Among 12 crystals that contain silver, one with a density of 6.742 g/cm³ (tolerance 0.200 g/cm³) is wanted. Candidates are calculated singly with SevenNet-0 in SevenNet 0.13.0. The candidates and their known mean atomic masses are listed here.

| candidate | structure | mean atomic mass (u) |
|---|---|---|
| AgAu2 | CdI2 type | 167.27 |
| Ag6Si2B | P-62m | 79.36 |
| YVCoAg | Amm2 | 76.66 |
| TiAl2Ag | P4/mmm | 52.43 |
| Ag3Pd3Sn2 | Pmm2 | 110.04 |
| CaAgOF | P4/nmm | 45.74 |
| Nb2Ag2N3F3 | C2 | 50.06 |
| Ca3Ag3As2P | P-62m | 69.41 |
| GaCd2AgO4 | Aem2 | 58.30 |
| TaNbAg2O6 | C2 | 58.56 |
| LaAgO2 | I4_1/amd | 69.69 |
| LiTa2AgO6 | Cmmm | 57.27 |

Among crystals that contain silver, a higher mean atomic mass has mostly gone with a higher density in earlier results. The search uses this to pick candidates. The search begins with Ca3Ag3As2P, whose density is 5.413 g/cm³. The value falls short. Ag6Si2B, with a higher mean atomic mass of 79.36 u, is tried next and gives 7.910 g/cm³. A linear estimate from the last two results points to a mean atomic mass near 74.71 u. The closest remaining candidate is YVCoAg, at 76.66 u, with a result of 6.730 g/cm³. The search therefore ends here, with this crystal as the one sought.